## A target ionisation energy among sheets that contain bismuth

The task is to find, among 13 sheets that contain bismuth, a crystal with an ionisation energy of 6.9 eV, to within 0.1 eV. Each candidate is calculated separately with LAK in VASP.

Earlier calculations give the band gap for every candidate. These values are collected in the following table.

```
candidate,band gap (eV)
GeBiSbTe4,1.0
LiBiCl4,3.4
AgBiCl4,2.2
GeBiSbTe3Se,1.0
SrBiSe2F,1.2
PbBi2Te4,1.4
Bi2Se3,1.4
SrBiS2F,1.4
BiCl3,3.9
BiBr3,3.5
Bi2Te3,1.2
Bi2S3,1.7
SrBiO2F,1.9
```

The search is guided by earlier results for sheets that contain bismuth: where the band gap is larger, the ionisation energy is mostly higher too.

The first candidate is Bi2Se3. Its ionisation energy comes out as 6.3 eV. The value is too low. SrBiO2F, with a larger band gap of 1.9 eV, comes next and gives 4.8 eV. The rule of thumb fails for SrBiO2F, whose result moved away from the target. Since the band gap is not the only factor, we keep searching. We need a higher value and therefore a larger band gap. The next candidate, BiCl3 (3.9 eV), yields 8.2 eV. A straight line through the last two results puts the target at a band gap of about 3.1 eV. Of those left, LiBiCl4 comes nearest (3.4 eV), and it gives 7.9 eV. The value is too high. AgBiCl4, with a smaller band gap of 2.2 eV, comes next and gives 6.9 eV. This crystal meets the target of 6.9 eV, and the search stops here.